## Matching a target density within a set of crystals of two elements

In this protocol the density of 9 crystals of two elements is calculated one crystal after the other with PBEsol in the unnamed plane-wave code until one of them reaches 5.477 g/cm³ within 0.200 g/cm³. The following table lists the mean atomic mass of each candidate, which is already known.

```
candidate,mean atomic mass (u)
Be2Si (Fm-3m),15.37
ZnBi3 (Cu3Au type),173.08
PtSb2 (I4/mmm),146.20
Co3Sn2 (P-6m2),82.84
NiSi (rock salt),43.39
CrO2 (P4_2/mnm),28.00
Ga2Cu (P1),67.66
AgI (wurtzite),117.39
HgI2 (2H-MoS2 type),151.46
```

In earlier results for crystals of two elements, those with a higher mean atomic mass have mostly shown a higher density too, and the selection of candidates relies on this. The first candidate is PtSb2, for which the density comes out as 10.982 g/cm³. The result is above the target, so we continue with CrO2, a candidate with a lower mean atomic mass (28.00 u), and obtain 5.007 g/cm³. From the last two results on a straight line, the target lies at about 37.30 u in mean atomic mass. The run on NiSi (43.39 u) gives 5.610 g/cm³. The crystal therefore matches the target within the tolerance and is the one the search was looking for.